# Which of the crystals of space group C2 has the wanted minimum direct gap?

Consider 10 crystals of space group C2. Using r2SCAN in the unnamed code, we calculate the minimum direct gap candidate by candidate until one reaches 1.93 eV within 0.10 eV. The mean nearest-neighbour distance of every candidate is already known from earlier calculations, and the values are collected in the following table.

| candidate | mean nearest-neighbour distance (Å) |
|---|---|
| Mg2Cd2Te3Se | 2.6908 |
| NaLi3H8N4 | 1.3030 |
| YSc4InN6 | 2.2565 |
| AlGaP2O8 | 1.5715 |
| Zn2Ge2Sb3P | 2.4676 |
| Zn3Si2GeP6 | 2.2972 |
| LuInSi2O7 | 1.7252 |
| AlGaCu2Te2Se2 | 2.4732 |
| Si4Se7S | 2.2529 |
| Mg2Cd3Sn3O8 | 2.0620 |

Earlier results for crystals of space group C2 show that mean nearest-neighbour distance and minimum direct gap mostly move in opposite directions, so that a larger mean nearest-neighbour distance tends to go with a smaller value of minimum direct gap. We use this to guide the choice among the candidates.

The search opens with Si4Se7S, whose minimum direct gap is 2.95 eV. The value lies above the target, so the next candidate should have a larger mean nearest-neighbour distance. We take AlGaCu2Te2Se2, with 2.4732 Å, and obtain 0.85 eV. Joining the last two results by a straight line, we expect the target near a mean nearest-neighbour distance of 2.3599 Å. The closest remaining candidate is Zn3Si2GeP6, at 2.2972 Å, which yields 0.97 eV. That falls short, so we pick a candidate with a smaller mean nearest-neighbour distance, namely YSc4InN6 (2.2565 Å), which yields 1.84 eV. The result meets the condition, so this is the crystal sought, found after four runs.